**How to set the share of P replaced by Sb so that TaNbAs2P2 (Cm) reaches a chosen mean nearest-neighbour distance**

We want the share of P replaced by Sb at which TaNbAs2P2 (Cm) has a mean nearest-neighbour distance of 2.618 Å, give or take 0.007 Å. The runs below use PBEsol in VASP 6.6.1. The choice is limited to 0, 25, 50, 75 and 100 %, so any answer has to be one of those.

The run at 0 % is the starting point, and it yields 2.510 Å.

Since the opening run sat at an extreme of the available settings and fell short, there is only one direction left to go. The next choice is therefore 25 %, which gives 2.569 Å.

Drawing a straight line through the last two points puts the target near 46 %. The closest setting I can use is 50 %, and it gives 2.620 Å.

The result is within the tolerance around the target, which ends the search after three runs.